Calculations with RPBE in VASP are run on one candidate at a time to find which of 13 crystals that contain lead has a band gap of 1.444 eV, within 0.100 eV. The calculations start from crystal structures that had previously been relaxed with PBE.

Each candidate's mean atomic mass was already known, and these values are collected below.

| candidate | mean atomic mass (u) |
|---|---|
| SiPb2O4 (I4/mmm) | 72.4 |
| PbTe (rock salt) | 167.4 |
| CaZr2PbO6 (P4/mmm) | 52.6 |
| ScPb2SbO6 (Imm2) | 67.7 |
| ZrTiPb2O6 (Pmm2) | 64.9 |
| SnPbC2 (P3m1) | 87.5 |
| SrTi2PbO6 (P4/mmm) | 48.7 |
| Ge3PbTe2SeS (Pm) | 98.9 |
| GaPb (I-4m2) | 138.5 |
| SrRu2PbO6 (I-42m) | 59.3 |
| NiPb3P4 (I-42m) | 100.5 |
| BaZr2PbO6 (Pmm2) | 62.3 |
| ScPb2AsO6 (Imm2) | 63.0 |

The choice of candidates followed a trend seen in earlier results for crystals that contain lead, where a higher mean atomic mass mostly comes with a smaller band gap.

The search begins with ScPb2SbO6, and the calculation gives 2.897 eV. That result is too high, so the next candidate is a crystal with a higher mean atomic mass: NiPb3P4, whose mean atomic mass is 100.5 u. It gives 0.000 eV. From a straight line through the previous two points, the target should correspond to a mean atomic mass of about 84.2 u. The candidate nearest to this is SnPbC2, with 87.5 u, which gives 0.000 eV. Since the value lies below the target, the search moves to a lower mean atomic mass and takes SiPb2O4 (72.4 u), which yields 1.405 eV. That result matches the target of 1.444 eV, so this crystal is the one that was sought.